Aim: find which of 11 crystals that contain gold has a density of 9.028 g/cm³, within 0.200 g/cm³. The density is calculated with r2SCAN in the unnamed plane-wave code, one candidate at a time.

The mean atomic mass is already known for each candidate:

| candidate | structure | mean atomic mass (u) |
|---|---|---|
| Cu2Au | CdI2 type | 108.0 |
| AuBiF4 | Cmmm | 80.3 |
| InAu | Cm | 155.9 |
| Ni2AuSn | Heusler | 108.3 |
| CuAu2 | I4/mmm | 152.5 |
| LuAuO2 | P6_3/mmc | 101.0 |
| LiZrNbAu | Pmm2 | 97.0 |
| ZnAu2Sn2Pb | R3m | 150.7 |
| ZnAu2SnS4 | I-42m | 88.3 |
| GaAuTeSe | I2_12_12_1 | 118.3 |
| ZnGaAu | P-62m | 110.7 |

Earlier data on crystals that contain gold: mean atomic mass and density mostly rise together. So a higher mean atomic mass points to a higher density. This guides the selection.

1. The first candidate, ZnAu2SnS4, gives 6.489 g/cm³.
2. This is too low. The next choice is ZnGaAu, whose mean atomic mass is higher, at 110.7 u. It gives 10.979 g/cm³.
3. A linear estimate places the target near a mean atomic mass of 101.0 u. The next candidate is LuAuO2 (101.0 u), the closest of those remaining, with a result of 10.736 g/cm³.
4. Too high. So the next candidate has a lower mean atomic mass. This is LiZrNbAu, at 97.0 u. Result: 9.061 g/cm³.

This crystal is the one sought. The search ends.